Which of 12 crystals that contain palladium has a volume per atom of 16.9 Å³, within 0.4 Å³? I calculate the volume per atom with PBE in VASP, one candidate at a time. The following table gives the known mean atomic mass of every candidate.

| candidate | mean atomic mass (u) |
|---|---|
| Pd4AsP3Br4 (P1) | 76.09 |
| PdTeSe (P2_1/c) | 104.33 |
| Ni3PdSi8 (Cmmm) | 42.26 |
| NiPdSi2 (Pmc2_1) | 55.32 |
| V2Pd3Rh3 (P6_3/mmc) | 91.23 |
| V3Cu8Pd12P6 (Fm-3m) | 73.24 |
| Cs2PdI2F4 (C2/m) | 78.00 |
| MnFePdPt (P4mm) | 103.07 |
| HfFePdSi2 (I-4m2) | 79.39 |
| PdPtGe2 (Pmc2_1) | 111.69 |
| PdPtSi2 (P2_1/m) | 89.42 |
| Co5Pd3N2 (I4/mmm) | 64.19 |

To pick candidates, I rely on what earlier results show for crystals that contain palladium: those with a higher mean atomic mass mostly have a larger volume per atom. I begin the search with V3Cu8Pd12P6 and obtain 14.5 Å³. Too low. The next candidate should have a higher mean atomic mass, so I pick HfFePdSi2 (79.39 u), which gives 14.7 Å³. I need a higher value, so I go to a crystal with a higher mean atomic mass. For V2Pd3Rh3, with 91.23 u, I get 14.2 Å³. The rule of thumb fails for V2Pd3Rh3, whose result moved away from the target. Clearly mean atomic mass does not decide everything. I continue. I need a higher value, so I go to a crystal with a higher mean atomic mass. For MnFePdPt, with 103.07 u, I get 14.7 Å³. The result is below the target. I therefore choose PdPtGe2, with a higher mean atomic mass of 111.69 u, and get 16.8 Å³. So this crystal is the one I wanted, and I stop here.